## Which of the crystals of three elements has the effective hole mass I was after

To find which of 15 crystals of three elements reaches an effective hole mass of 2.17 mₑ (within 0.07 mₑ), I ran WC in FLEUR on one candidate after another. For the structures I used PBEsol relaxations done in advance, with a different method from the one used here.

Here is the minimum direct gap for each candidate, taken from earlier calculations:

```
candidate         structure  minimum direct gap (eV)
Be5CdSe6               P3m1                      1.4
K4BrCl3                R-3m                      4.6
LiYTe2                 R-3m                      2.0
Sc2InN3               P-3m1                      2.1
RbInSe2                R-3m                      1.2
KYS2                   R-3m                      2.9
CsKS                 P4/nmm                      2.4
Ca3BiCl3              Pm-3m                      1.7
ScAlN2                P-4m2                      2.9
CaHfS3                 P3m1                      1.4
Al3Sb2As               P3m1                      0.4
YAlN2                  R-3m                      2.0
Sc3Ga2N5               R-3m                      1.6
RbCaBr3    cubic perovskite                      4.4
In4SeS3                  Pm                      1.3
```

Earlier results for crystals of three elements suggest that the effective hole mass is mostly larger when the minimum direct gap is larger. That guided my choice.

1. I began with RbInSe2. Its effective hole mass comes out at 0.53 mₑ.
2. To bring the value up, K4BrCl3 is chosen for its larger minimum direct gap (4.6 eV). Result: 2.13 mₑ.

So this crystal is the answer, after two runs.